Calculations with SevenNet-l3i5 in SevenNet 0.13.0 are used to find the biaxial strain in the (11-20) plane at which Ge3Sn3N8 (R-3m) has a strain normal to the plane of 0.709 %. A deviation of up to 0.100 % is accepted. The search is limited to the settings -2, -1, +1 and +2 %, since runs are possible there and nowhere else.

A first run at +1 % gives -0.636 %.

The current result is too low, and a crystal that is stretched in a plane usually gets thinner across it. The search therefore continues with -2 %, which gives 1.480 %.

A straight line through the last two runs reaches the target at about -0.9 %. The nearest available setting is -1 %, which gives 0.705 %.

That meets the target within the tolerance, so the search finishes with three runs.